The task was to identify, among 10 arsenic-doped crystals, a crystal with a maximum gap near the Fermi level of 0.5 eV ± 0.1 eV. I calculated candidates one by one using PBEsol in the unnamed code. Earlier calculations provide the distance to the site's neighbours for all candidates. I list them here.

```
candidate    crystal structure                      defect  mean distance to neighbours (Å)
KBi2SbO6                    R3  As-doped, cell of 40 atoms                            1.882
Mg2Pb4Se3S3                 Cm  As-doped, cell of 24 atoms                            2.925
Na2LiCuSe2               P-6m2  As-doped, cell of 54 atoms                            2.337
BeO                   P4_2/mnm  As-doped, cell of 32 atoms                            2.055
Bi2O3                     P31c  As-doped, cell of 40 atoms                            1.823
Cd3SeS2                     Cm  As-doped, cell of 36 atoms                            2.574
MgCN2                     R-3m  As-doped, cell of 64 atoms                            1.716
Zn2CdS3                  I-4m2  As-doped, cell of 30 atoms                            2.484
Ba2TiSnO6                 Amm2  As-doped, cell of 30 atoms                            2.424
LaGaS2O                   Pbcm  As-doped, cell of 40 atoms                            2.327
```

I guide the choice by a trend seen in earlier results for arsenic-doped crystals: those with a larger distance to the site's neighbours mostly have a smaller maximum gap near the Fermi level. Starting candidate: As-doped MgCN2, result 2.9 eV. Since the value exceeds the target, I took As-doped Cd3SeS2, whose distance to the site's neighbours is larger at 2.574 Å. The result was 0.5 eV. That matches the target of 0.5 eV within the tolerance, so this is the crystal I was after.